To see where the strain normal to the plane of MnFe4Co3 (Cmm2) comes to -0.89 % within 0.10 %, I varied the biaxial strain in the (001) plane and calculated each case with MEAM in LAMMPS 22 Jul 2025. Any run I do has to be at one of -1.5, -0.75, +0.75 and +1.5 %, as no other settings are possible.

My first run, at -1.5 %, gave 1.11 %. The last result was too high, and since a crystal that is stretched in a plane usually gets thinner across it, +0.75 % was the sensible next setting. That run gave -0.58 %. A straight line through the last two runs reaches the target at about +1.16 %. The nearest setting I could use was +1.5 %, and it gave -1.15 %. I could not find a setting within the tolerance. The target, -0.89 %, lies between what I got for +0.75 % and for +1.5 %, which are next to each other in the list. +1.5 % is closer, with -1.15 %, and linear interpolation suggests the target would be reached near +1.16 %.